At which biaxial strain in the (100) plane does the volume per atom of MgTaNbO6 (P-42_1m) reach 11.33 Å³, within 0.03 Å³? We answer this with SevenNet-l3i5+D3(BJ) calculations in SevenNet 0.13.0. The accessible settings are restricted to -3, -1.5, 0, +1.5 and +3 %.

A first calculation at 0 % yields 11.62 Å³. The result so far is too high. Given that stretching a crystal usually gives it more volume, -3 % is run next and yields 11.32 Å³. This satisfies the tolerance, and the search is complete after two runs. By interpolation, the value 11.33 Å³ itself corresponds to about -2.90 %.